Calculations with r2SCAN in VASP 6.6.1 were used to find the shear strain between [110] and [001] that brought the Fermi velocity of FeNi (P4/mmm) to 5.29 ×10⁵ m/s, within 0.01 ×10⁵ m/s. Settings available for the runs: 0, +1.8, +3.6 and +5.4 %. Nothing in between could be run.

A first calculation at 0 % gave 5.32 ×10⁵ m/s.
The first run had used a setting at one end of the range, and its result was too high. Only settings on one side were left, so +1.8 % came next. It gave 5.29 ×10⁵ m/s.
That met the target within the tolerance. The search was closed after two runs.